**Search over thickness of a film with (111) faces for the mean nearest-neighbour distance of Al3Cu (Cu3Au type)**

Goal: find the thickness of a film with (111) faces at which the mean nearest-neighbour distance of Al3Cu (Cu3Au type) reaches 2.662 Å, within 0.002 Å. Calculations with PBEsol in Quantum ESPRESSO 7.5. Only 4.5, 6.7, 9 and 11.2 Å are open for calculation.

Run 1: 4.5 Å, result 2.707 Å.

Too high on the first run, which already used an extreme setting. The search can only continue on the opposite side. 6.7 Å gives 2.685 Å.

Right direction, not far enough. Next run at 9 Å: 2.667 Å.

The step went the right way but too little. At 11.2 Å the result is 2.661 Å.

This result is close enough to 2.662 Å, and the search ends.